Choice of pressure for a target change in volume per atom in Zr2TiGeO8 (Cm)

I ask at which pressure the change in volume per atom of Zr2TiGeO8 (Cm) reaches −10.35 %, within 0.40 %, and answer it with PBEsol calculations in VASP. Only the settings 5, 10, 15 and 20 GPa are open to calculation.

I start at 5 GPa and obtain −3.07 %. The first run used a setting at one end of the available range, and its result was too high. Only the settings on one side of it are left, so I run 15 GPa next. It gives −8.24 %.

A straight line through the last two runs reaches the target at about 19.1 GPa. The nearest setting available is 20 GPa, which gives −10.49 %. The result −10.49 % at 20 GPa lies close enough to −10.35 %, and I stop here, having made three runs.